Selection of crystals that contain magnesium by minimum direct gap

The target is a minimum direct gap of 1.33 eV, with a tolerance of 0.10 eV. The candidates are 12 crystals that contain magnesium. The minimum direct gap comes from MS2 calculations in VASP, one crystal at a time. Before these calculations, each structure had been relaxed with PBEsol. Known values of mean atomic mass for the candidates:

| candidate | mean atomic mass (u) |
|---|---|
| Mg2TiSiO6 (R3) | 22.06 |
| Mg2Zn3O5 (R3m) | 32.47 |
| MgHgTeSe (P3m1) | 107.87 |
| Mg2HfTiO6 (P4/mmm) | 37.10 |
| Mg4SbNCl2 (I-4m2) | 37.99 |
| MgAg2SiO4 (I-4) | 41.52 |
| Mg4Ta2O9 (P-3c1) | 40.21 |
| MgSiN2 (R-3m) | 20.10 |
| MgZn2O3 (Imm2) | 33.84 |
| Ca2MgHgI2N2 (Cmm2) | 73.36 |
| MgSc4ZnO8 (F-43m) | 28.39 |
| Mg6TeSeS4 (P3m1) | 40.05 |

Earlier results for crystals that contain magnesium show that a higher mean atomic mass mostly goes with a smaller minimum direct gap. This guides the choice of candidates. The first candidate is Mg2TiSiO6. Its minimum direct gap comes out at 3.93 eV. Above the target. The search turns to Ca2MgHgI2N2, whose mean atomic mass is 73.36 u, a higher value. Its result is 1.10 eV. Too low. MgAg2SiO4 is chosen next for its lower mean atomic mass of 41.52 u. The result is 1.05 eV. MgAg2SiO4 did not behave as the rule of thumb expects. Its result went further from the target. So the mean atomic mass alone does not decide. To bring the value up, we move to a lower mean atomic mass and take Mg4SbNCl2, at 37.99 u. The calculation gives 1.04 eV. The run for Mg4SbNCl2 went the wrong way. The mean atomic mass evidently does not settle the outcome by itself. To bring the result up, we pick a crystal with a lower mean atomic mass, namely MgZn2O3 at 33.84 u. The calculation gives 1.51 eV. The result is above the target. The next candidate should have a higher mean atomic mass. Mg2HfTiO6, at 37.10 u, gives 1.36 eV. The crystal meets the target. No further candidates are needed.